The task is to find, among 9 crystals of the NiAs type, a crystal whose volume per atom is 8.47 Å³ to within 0.40 Å³. Each candidate is calculated in turn with PBEsol, using GPAW. To guide the choice, the table below lists the mean atomic mass of each candidate, which is already known.

```
candidate  mean atomic mass (u)
MoAs                       85.4
CoAg                       83.4
AlN                        20.5
MoN                        55.0
ScSe                       62.0
FeAs                       65.4
MoP                        63.5
AuSn                      157.8
TaN                        97.5
```

For crystals of the NiAs type, earlier results suggest that a higher mean atomic mass mostly goes with a larger volume per atom. This trend helps us decide which candidate to try next.

We begin the search with MoP, obtaining a volume per atom of 14.18 Å³.

Too high. A crystal with a lower mean atomic mass should bring us closer, so we try AlN with 20.5 u, which gives 8.51 Å³.

This is close enough: AlN gives 8.51 Å³, which meets the target of 8.47 Å³. In all, we needed two runs.